Here the strain along [001] under uniaxial stress serves as the setting to be tuned. The goal is a transverse strain of 0.304 % for CoCu2Ag (Pmm2), within 0.060 %, as calculated with EAM in LAMMPS 22 Jul 2025. Only the settings -1.6, -0.8, +0.8 and +1.6 % are accessible in the calculations.

The search begins at -1.6 %, which gives 0.618 %. It is known that a crystal that is stretched in one direction usually shrinks across it. With the current value too high, this fixes the side on which the next setting lies. The run at +0.8 % gave -0.290 %.

A linear estimate puts the target at roughly -0.77 %. The nearest setting, -0.8 %, gives 0.300 %. The target was 0.304 %, and this result lies within the tolerance. The search therefore ends.